Here we have 10 point defects in crystals that contain antimony, and we want the one whose defect formation energy is 0.955 eV, within 0.060 eV. We'll compute defect formation energy candidate by candidate with PBE in GPAW. The table below collects the maximum shift of a host atom of the candidates, as found in earlier calculations.

\begin{tabular}{lrrr}
\hline
candidate & crystal structure & defect & max. shift of a host atom (Å) \\
\hline
BiSbTe3 & – & Bi-on-Te antisite (next to 1 Bi and 2 Sb), sheet, cell of 20 atoms & 0.135 \\
GaInSb2 & R3m & Ga vacancy, cell of 27 atoms & 0.707 \\
AlGa2SbAs2 & Imm2 & Sb vacancy, cell of 29 atoms & 0.599 \\
GaInSbAs & R3m & Ga vacancy, cell of 27 atoms & 0.627 \\
Ga3Sb2As & P3m1 & Sb vacancy (site 1 of 2), cell of 23 atoms & 0.825 \\
Ga2InSb3 & P3m1 & Ga-on-In antisite, cell of 24 atoms & 0.141 \\
Mn2CoCuSb2 & R3m & Co vacancy, cell of 23 atoms & 0.141 \\
SnBiSbTe4 & – & Sb vacancy, sheet, cell of 27 atoms & 0.186 \\
BiSbS3 & – & Sb vacancy, sheet, cell of 19 atoms & 0.437 \\
GeBiSbTe4 & – & Te vacancy (next to 3 Bi), sheet, cell of 27 atoms & 0.155 \\
\hline
\end{tabular}

For point defects in crystals that contain antimony, a larger maximum shift of a host atom has mostly gone with a higher defect formation energy in earlier results, so that's a useful guide here.

1. Our first calculation is for the Te vacancy in GeBiSbTe4, and it gives 1.317 eV.
2. Too high. Next is the Bi-on-Te antisite in BiSbTe3, whose maximum shift of a host atom is smaller at 0.135 Å, and it gives 0.966 eV.

This crystal fits, and the search ends after two runs.